Mean nearest-neighbour distance of Si2SnC (Pmm2) as a function of pressure

Calculations with PBEsol in VASP are used to determine the pressure at which Si2SnC (Pmm2) has a mean nearest-neighbour distance of 2.0688 Å, within 0.0030 Å. Runs can be carried out at 0, 2.5, 5 and 10 GPa, and at no other settings.

The first run, at 0 GPa, gives 2.0966 Å.

It is known that pressure usually brings the atoms closer together. With the current value too high, the search therefore continues at 5 GPa, where the result is 2.0691 Å.

The result is close enough to the target value of 2.0688 Å, so the search ends after two runs.